Take 8 crystals of space group I4mm that contain germanium. We're looking for a maximum zone-centre phonon frequency without LO shift of 226.51 cm⁻¹, to within 7.00 cm⁻¹. We compute one candidate at a time, with HSE06 in the unnamed code. Each candidate has a known volume per atom from earlier calculations. They are listed below.

```json
[
  {"candidate": "ZrTi3Ge2", "volume per atom (Å³)": 17.05},
  {"candidate": "SrAgGe3", "volume per atom (Å³)": 22.06},
  {"candidate": "HfTi3Ge2", "volume per atom (Å³)": 16.90},
  {"candidate": "GePb3O4", "volume per atom (Å³)": 19.89},
  {"candidate": "SrCuGe3", "volume per atom (Å³)": 20.17},
  {"candidate": "Ti3NbGe2", "volume per atom (Å³)": 16.10},
  {"candidate": "SrAuGe3", "volume per atom (Å³)": 21.68},
  {"candidate": "BaIn2AuGe", "volume per atom (Å³)": 25.97}
]
```

Here is a useful trend. Among crystals of space group I4mm that contain germanium, when the volume per atom is larger, the maximum zone-centre phonon frequency without LO shift is mostly lower. Earlier results show this. We follow it. The first run is BaIn2AuGe, and it gives 180.20 cm⁻¹. The value is too low, so we move to a smaller volume per atom. We take SrAuGe3 (21.68 Å³) and get 221.68 cm⁻¹. That is close enough to 226.51 cm⁻¹. We are done after two runs.